## Looking through crystals that contain boron for a given formation energy

Which of 11 crystals that contain boron has a formation energy of 0.2811 eV/atom, within 0.0500 eV/atom? To find out, the formation energy is calculated with PET-OMat-S+D3(BJ) in UPET for one candidate at a time. As a starting point, earlier calculations supply the volume per atom of each candidate, summarised below.

```
candidate  structure  volume per atom (Å³)
B6Sb5P          P31m                  16.6
ScB7N8          Cmm2                   8.9
In2B3PN4        Imm2                  10.4
AlGaB2N4          Cm                   8.3
Al3BN4        Cmc2_1                   9.1
AlB7As8         Imm2                  19.3
InB5P3N3        Amm2                  13.3
B3AsP2          Imm2                  12.1
BP          wurtzite                  11.4
InB6N7          Fmm2                   9.7
Al3B3P2N4       Amm2                  13.2
```

The search is guided by a trend seen in earlier results for crystals that contain boron, namely that those with a larger volume per atom mostly also have a higher formation energy.

Our first calculation is for In2B3PN4, and the result is -0.1013 eV/atom. We are below the target, so a crystal with a larger volume per atom comes next. For B3AsP2, with 12.1 Å³, the value is -0.3088 eV/atom. With B3AsP2 the value moves away from the target, which shows that the volume per atom is not the only factor. We carry on with the search. To raise the value, the next candidate is B6Sb5P, with a larger volume per atom, namely 16.6 Å³. Its result is 0.2685 eV/atom. The result agrees with the target within the tolerance, so the search ends with this crystal.